# Locating the biaxial strain in the (001) plane at which Fe9Pd2Pt (P4/mmm) reached the desired strain normal to the plane

In this section, the biaxial strain in the (001) plane was sought at which the strain normal to the plane of Fe9Pd2Pt (P4/mmm) reached 1.0 % to within 0.2 %. The runs were made with PBEsol in GPAW. Calculations could be performed at -1, -0.5, +0.5 and +1 %, and at these settings alone.

A first run was made at +0.5 %. It gave -0.9 %. Because a crystal that is stretched in a plane usually gets thinner across it, and the value up to this point was too low, -0.5 % was taken as the next setting. It yielded 0.9 %. Since the value was within the tolerance, the search concluded, having required two runs in all.